Which of 14 crystals that contain oxygen has a refractive index of 3.1, within 0.1? You calculate the refractive index for one candidate at a time with PBE+D3(BJ) in VASP.

We start from known values. The next table gives the minimum direct gap of each candidate from earlier work.

| candidate | structure | minimum direct gap (eV) |
|---|---|---|
| SbPO4 | P2_1/m | 4.312 |
| Ag2SO4 | Fddd | 1.440 |
| MoO3 | Ama2 | 3.070 |
| AlClO | Pmmn | 5.993 |
| RbHO | P2_1/m | 3.291 |
| SbBrO | P4/nmm | 1.979 |
| AlOF | Pmmn | 5.587 |
| WMoO4 | Cm | 1.367 |
| ScAlO3 | P3m1 | 3.575 |
| AlIO | Pmmn | 2.176 |
| MgCdH4O4 | C2/m | 2.959 |
| CrO3 | Ama2 | 1.999 |
| YIO | P4/nmm | 3.637 |
| Li2MgO2 | P-3m1 | 5.241 |

We pick candidates with a simple rule that holds for crystals that contain oxygen: a larger minimum direct gap usually comes with a lower refractive index.

The search begins with YIO. The calculation yields a refractive index of 2.2. The result lies below the target. You move to a smaller minimum direct gap and pick WMoO4 (1.367 eV), which yields 3.1. The value is close enough to 3.1, so this crystal is the answer.